### Strain along [111] under uniaxial stress as a control on the transverse strain of MnFe2Si (Heusler)

This section traces a search for the strain along [111] under uniaxial stress at which the transverse strain of MnFe2Si (Heusler) equals -0.205 %, within 0.040 %, based on MACE-MPA-0 calculations performed in MACE 0.3.16. Calculations are available only at the following settings: -2.4, -1.2, +1.2 and +2.4 %.

A first calculation at -2.4 % gives a value of 0.462 %.

The current value is too high, and the physics offers a clear guide here: a crystal that is stretched in one direction usually shrinks across it. Following this, the search turns to -1.2 %, where the value is 0.224 %.

From a linear estimate based on the last two runs, the target should lie near +1.0 %. A run at the nearest available setting, +1.2 %, gives -0.217 %.

That result is close enough to the target, so no further runs are needed. In total the search took three runs.